Required strain along [001] under uniaxial stress for a given band gap of AlGa3O6 (Cm)

I need the strain along [001] under uniaxial stress at which AlGa3O6 (Cm) has a band gap of 2.399 eV, with a tolerance of 0.006 eV. To find it I ran PBE calculations in VASP at several settings. My runs are limited to -1.5, -0.75, 0, +0.75 and +1.5 %.

At -1.5 % the result is 2.471 eV. The first run was at the end of the setting range, and its value was too high. With only one direction left, I moved to -0.75 %, which gave 2.446 eV. The straight line through the last two results meets the target at about +0.66 %. At +0.75 %, the closest setting, the result is 2.388 eV. Since the target falls between the values at -0.75 % and +0.75 %, I chose 0 %, which lies between them, and got 2.418 eV. The search ends without a match. Between the neighbouring settings 0 % and +0.75 % the result crosses 2.399 eV, but neither run is within tolerance. I record +0.75 % as the closest, with 2.388 eV, and estimate by straight-line interpolation that 2.399 eV would be reached at about +0.47 %.

All runs from the steps above appear below in chronological order.

```
strain (%)  band gap (eV)
-1.5                2.471
-0.75               2.446
0.75                2.388
0                   2.418
```